At which strain along [110] under uniaxial stress does the density of Hg2ICl (I4mm) reach 7.122 g/cm³, within 0.010 g/cm³? We answer this with rev-vdW-DF2 calculations in VASP 6.6.1. The choice of setting is limited to 0, +1, +2 and +3 %.

First run: +2 %, giving 7.191 g/cm³. The value so far is too high. Since stretching a crystal usually lowers its density, the next setting is +3 %. It gives 7.128 g/cm³. This lies within the tolerance. The search stops here, after two runs.